Using r2SCAN+rVV10 in the unnamed plane-wave code, the band gap is calculated for one candidate after another, in order to find which of 12 crystals of two elements reaches 4.84 eV within 0.20 eV. For each candidate, the shortest interatomic distance has already been calculated. The values are as follows.

```
candidate     structure  shortest distance (Å)
MoS2       2H-MoS2 type                  2.403
PtSe2         CdI2 type                  2.516
NiCl2              R-3m                  2.389
Sr2C              P-3m1                  2.724
PbO2          CdI2 type                  2.205
BeI2          CdI2 type                  2.682
SnSe2      2H-MoS2 type                  2.779
CoCl2              R-3m                  2.428
GaS            P6_3/mmc                  2.328
Rh2O3       tetradymite                  1.976
HfO2          CdI2 type                  2.096
BN             P6_3/mmc                  1.443
```

The choice is guided by earlier results for crystals of two elements: where the shortest interatomic distance is larger, the band gap mostly takes a smaller value.

1. For PbO2, the first candidate, the calculation gives 0.52 eV.
2. The value is too low. Taking BN next, whose shortest interatomic distance is 1.443 Å and thus smaller, gives 4.74 eV.

At 4.74 eV, the result for BN meets the target of 4.84 eV, and the search is complete after two runs.